Using SevenNet-l3i5 in SevenNet, we calculate the volume per atom of Ge3Sb2Te3S3 (Cm) at several settings of the biaxial strain in the (100) plane, looking for the one that gives 28.096 Å³ within 0.060 Å³. Runs are available at -1.5, -0.75, 0, +0.75 and +1.5 % and at no other settings.

To begin, we try 0 %. The result is 28.646 Å³. The result is too high, and stretching a crystal usually gives it more volume. Following that, we choose -1.5 % for the next run and obtain 28.084 Å³. This is within the tolerance of the target, so the search ends here after two runs. If we interpolate between our runs, the setting that gives exactly 28.096 Å³ is about -1.468 %.